**A crystal with the wanted density among crystals that contain tellurium**

Which of these 14 crystals that contain tellurium has a density of 8.0 g/cm³, within 0.2 g/cm³? I calculated the density one candidate at a time with PBEsol in Quantum ESPRESSO. Here is the known mean atomic mass for every candidate:

| candidate | structure | mean atomic mass (u) |
|---|---|---|
| InTe | I4/mcm | 121 |
| KTe | P-62m | 83 |
| AgInTe2 | P3m1 | 119 |
| Y2TeO2 | I4/mmm | 67 |
| Mg3Zn2CdTe6 | Cm | 90 |
| Mg5HgTe3S3 | P3m1 | 67 |
| Hg4Te3Se | I-42m | 158 |
| Cd5TeS4 | R3m | 82 |
| Cu3TeSe2 | P3m1 | 79 |
| Cd6Te5Se | Cm | 116 |
| Na2LiCuTe2 | P-6m2 | 62 |
| Hg6Te5Se | P3m1 | 160 |
| ZrPdTe4 | C2/m | 118 |
| ZnHg3TeSe2S | Pm | 123 |

Guide for the choice: in earlier results for crystals that contain tellurium, those with a higher mean atomic mass mostly also have a higher density. First candidate: Y2TeO2. Its density comes out at 6.0 g/cm³. Too low. Going to a higher mean atomic mass, I picked Cd6Te5Se (116 u), which gives 5.8 g/cm³. Against the rule of thumb, Cd6Te5Se moved away from the target. Mean atomic mass is a guide, not the whole story. Since the result is below the target, we look for a higher mean atomic mass. Hg6Te5Se, at 160 u, gives 7.9 g/cm³. That matches the target of 8.0 g/cm³, and the search is done after three runs.